Here the search runs over crystals, not settings: 14 crystals that contain sodium, each calculated in turn with PBE in GPAW, until one has a density of 6.5 g/cm³ within 0.2 g/cm³.

Each candidate's mean atomic mass is already available:

```
candidate       structure  mean atomic mass (u)
Na3W5                 R32                123.52
NaAuCl2            P4/mmm                 72.72
Na2NbPS6               R3                 36.22
KNa2SbI6             P4/m                 96.82
NaMnAs             P4/nmm                 50.95
NaScHf2O6           I-42m                 52.09
NaLiHf4Cu2Se10       Amm2                 92.26
Na6BiSbO8              P2                 37.29
NaLiAl2S4            P3m1                 26.52
NaBiS2               Fdd2                 74.02
Na2InBr2Cl           P3m1                 59.34
Na6PbO5              I4mm                 35.43
NaFeP2S7               C2                 33.20
NaTl            CsCl type                113.69
```

Among crystals that contain sodium, a higher mean atomic mass mostly goes with a higher density, according to earlier results. This helps us choose.

First comes NaBiS2: 5.0 g/cm³.

Too low. We pick a crystal with a higher mean atomic mass, NaLiHf4Cu2Se10 (92.26 u), and get 6.3 g/cm³.

That is close enough to the target of 6.5 g/cm³, so this crystal is the answer.